This search looks for the biaxial strain in the (100) plane at which the mean nearest-neighbour distance of BiSb3Te5Se (Cm) hits 2.9748 Å to within 0.0020 Å, using PBE+D3(BJ) as implemented in VASP. Only -2.4, -1.2, 0, +1.2 and +2.4 % are available as settings for a run.

The first run, at -2.4 %, gives 2.9572 Å.

Our last value was too low, and since stretching a crystal usually moves its atoms apart, we know where to look next. The run at 0 % gives 2.9747 Å. That is close enough to 2.9748 Å to count, so the search ends after two runs.